# Identification of a crystal with a specified elastic constant C11 among crystals of space group P-3m1 that contain palladium

Among 12 crystals of space group P-3m1 that contain palladium, one with an elastic constant C11 of 230.36 GPa, within 3.00 GPa, is sought. The elastic constant C11 is calculated for one candidate at a time at the EAM level with LAMMPS. Values of the mean nearest-neighbour distance from earlier calculations are given below for all candidates.

| candidate | mean nearest-neighbour distance (Å) |
|---|---|
| Co5Pd | 2.5066 |
| Fe3Pd | 2.5869 |
| Fe5Pd | 2.5630 |
| FeNi4Pd | 2.5096 |
| Ni5Pd | 2.5090 |
| Co3Pd2 | 2.5464 |
| Ni2Pd | 2.5278 |
| FePd | 2.5987 |
| Ni3Pd | 2.5289 |
| CoCuPd | 2.5865 |
| Fe3Co2Pd | 2.4664 |
| NiPd | 2.5658 |

The choice of candidates is guided by earlier results for crystals of space group P-3m1 that contain palladium, in which those with a larger mean nearest-neighbour distance mostly show a lower elastic constant C11.

The first candidate, Ni3Pd, yields an elastic constant C11 of 242.29 GPa. The result lies above the target, and the next candidate is therefore Co3Pd2, whose mean nearest-neighbour distance is larger at 2.5464 Å. A value of 270.61 GPa is obtained. The value obtained for Co3Pd2 does not follow the expected trend, suggesting that factors other than mean nearest-neighbour distance play a role. Further candidates are calculated. As the result is too high, Fe3Pd is calculated next, its mean nearest-neighbour distance of 2.5869 Å being larger. It yields 191.87 GPa. Linear estimation based on the last two results indicates a mean nearest-neighbour distance of roughly 2.5671 Å. The candidate nearest to this, NiPd at 2.5658 Å, results in 230.25 GPa. This result is within the tolerance, so this crystal was identified as the one sought.